The question here is the strain along [100] under uniaxial stress at which the volume per atom of ZrHf2TiN4 (C2/m) comes to 11.28 Å³, within 0.01 Å³. It is answered by calculations with MACE-MPA-0 in MACE 0.3.16. Calculations can be done at -2, -1, 0, +1 and +2 % and at no other setting.

A first calculation at 0 % yields 11.38 Å³. It is known that stretching a crystal usually gives it more volume. With the current value too high, the search continues at -1 %, which yields 11.33 Å³.

A straight line through the two latest results crosses the target near -2.0 %. The closest available setting is -2 %, and it yields 11.28 Å³. This agrees with 11.28 Å³ to within the tolerance, and the search is complete.